### Search for a specific net spin moment per atom among crystals of space group P4mm

The question is which of 14 crystals of space group P4mm has a net spin moment per atom of 1.25 μB, within 0.06 μB. The net spin moment per atom was calculated for one candidate at a time, with PBEsol in GPAW.

For each candidate, the density of states near the Fermi level from earlier calculations is as follows.

```json
[
  {"candidate": "FeCo2Ni2Pt3", "DOS within 0.2 eV of the Fermi level (states/eV per atom)": 1.25},
  {"candidate": "Mg2ZnCoO4", "DOS within 0.2 eV of the Fermi level (states/eV per atom)": 0.49},
  {"candidate": "Mn3Ir3Sn2", "DOS within 0.2 eV of the Fermi level (states/eV per atom)": 0.88},
  {"candidate": "Mn3Rh3Sn2", "DOS within 0.2 eV of the Fermi level (states/eV per atom)": 0.99},
  {"candidate": "Ti2Ta2Cu5Ag", "DOS within 0.2 eV of the Fermi level (states/eV per atom)": 0.71},
  {"candidate": "MnCdFePb", "DOS within 0.2 eV of the Fermi level (states/eV per atom)": 0.87},
  {"candidate": "TiSbO3", "DOS within 0.2 eV of the Fermi level (states/eV per atom)": 0.35},
  {"candidate": "Mn3GaCo3Ge", "DOS within 0.2 eV of the Fermi level (states/eV per atom)": 0.88},
  {"candidate": "Fe3CoNiPt", "DOS within 0.2 eV of the Fermi level (states/eV per atom)": 0.97},
  {"candidate": "Al3CoNiIr", "DOS within 0.2 eV of the Fermi level (states/eV per atom)": 0.41},
  {"candidate": "MnCoNiPd", "DOS within 0.2 eV of the Fermi level (states/eV per atom)": 1.01},
  {"candidate": "FeCo2Ni3", "DOS within 0.2 eV of the Fermi level (states/eV per atom)": 1.08},
  {"candidate": "Sc2CoNiO6", "DOS within 0.2 eV of the Fermi level (states/eV per atom)": 0.34},
  {"candidate": "Mn3Co3Sn2", "DOS within 0.2 eV of the Fermi level (states/eV per atom)": 1.13}
]
```

The choice of the next candidate is guided by earlier results for crystals of space group P4mm, in which a higher density of states near the Fermi level mostly coincided with a larger net spin moment per atom.

For the first candidate, Mn3Co3Sn2, the net spin moment per atom comes out as 1.32 μB. The value is too high. Moving to a lower density of states near the Fermi level, the next candidate was FeCo2Ni3, with 1.08 states/eV per atom, and it gave 1.27 μB. This crystal is accordingly the one that was being looked for, and no further candidates need to be examined.